Finding the pressure that gives In3Cu5O4 (Cm) a desired volume per atom

At which pressure does the volume per atom of In3Cu5O4 (Cm) come to 15.1 Å³, within a tolerance of 0.1 Å³? To answer this, a series of PBE calculations was run in VASP 6.6.1. Calculations are available only at 0, 2.5, 5 and 7.5 GPa, so the answer can be given only in terms of these settings.

A first calculation at 0 GPa gives a value of 16.6 Å³. It is established that pressure lowers the volume per atom. As the value found up to this point is too high, the search continued at 5 GPa, where the calculation gave 15.4 Å³. The direction was right but the step was too small, so the search moves on to 7.5 GPa, where the result is 15.0 Å³. No further calculation is required, as this result already lies within the tolerance. If one interpolates between the runs, exactly 15.1 Å³ is expected at about 6.88 GPa.